### ZrTiSe2S2 (Pm): adjusting the biaxial strain in the (100) plane to obtain a set density

For ZrTiSe2S2 (Pm), the biaxial strain in the (100) plane was varied to bring the density to 4.637 g/cm³, within 0.010 g/cm³. Each run was a PBE+D3(BJ) calculation in VASP. For this question, the available settings were -1.2, 0, +1.2 and +2.4 %, and each run used one of these values.

The first run, at 0 %, gave 4.716 g/cm³.

At this point the value was too high. From physics, stretching a crystal usually lowers its density. Following this, +1.2 % was run next and gave 4.633 g/cm³.

The result was within the tolerance, and the search ended here after two runs.